## Density as a selection criterion for crystals that contain phosphorus

The aim is to identify which of 9 crystals that contain phosphorus has a density of 4.5 g/cm³ within 0.1 g/cm³. Candidates are calculated one after another with revTPSS in VASP 6.6.1.

The candidates are listed below together with their mean atomic mass, which is known beforehand.

```
candidate  structure  mean atomic mass (u)
Ga3InAsP3         Cm                 61.48
Al2AsP          P3m1                 39.96
B4BiP3          Amm2                 43.14
B4AsP3          Amm2                 26.39
In2PN          P-4m2                 68.66
In4SbAsP2         Pm                 89.74
B4SbP3          Amm2                 32.24
In5Sb4P          R3m                109.21
K4ZnP2          R-3m                 40.53
```

Candidates are selected using a trend found in earlier results for crystals that contain phosphorus: those with a higher mean atomic mass mostly have a higher density.

The first candidate is In4SbAsP2, for which a density of 5.2 g/cm³ is obtained.

The last result exceeds the target. A candidate with a lower mean atomic mass is therefore calculated: In2PN (68.66 u), which yields 5.6 g/cm³.

The calculation of In2PN does not follow the rule of thumb, as the result moved away from the target. Other factors besides the mean atomic mass are thus involved, and the search continues. A lower mean atomic mass is sought in the next candidate because the last result lies above the target. This leads to K4ZnP2, with 40.53 u, which gives 2.0 g/cm³.

Drawing a straight line through the last two points, the target should sit near a mean atomic mass of 60.06 u. Ga3InAsP3 is nearest among those left, with 61.48 u, and comes out at 4.6 g/cm³.

This is within the tolerance around the target of 4.5 g/cm³, so this crystal is the one sought. The search is ended after four runs.